Adjusting the pressure to bring In2TeS (Ima2) to a target density

In2TeS (Ima2): which pressure gives a density of 5.8 g/cm³, to within 0.1 g/cm³? Calculations with r2SCAN in VASP 6.6.1 should answer this. Possible settings for the runs: 0, 1, 2, 3 and 4 GPa only.

Began at 0 GPa and got 5.4 g/cm³. The result is too low, and pressure raises the density. Moved to 1 GPa accordingly, which gives 5.6 g/cm³. Drawing a straight line through the last two points puts the target near 2.0 GPa. The closest setting on offer is 2 GPa. Result: 5.8 g/cm³. This is close enough to 5.8 g/cm³, so the search ends here, after three runs.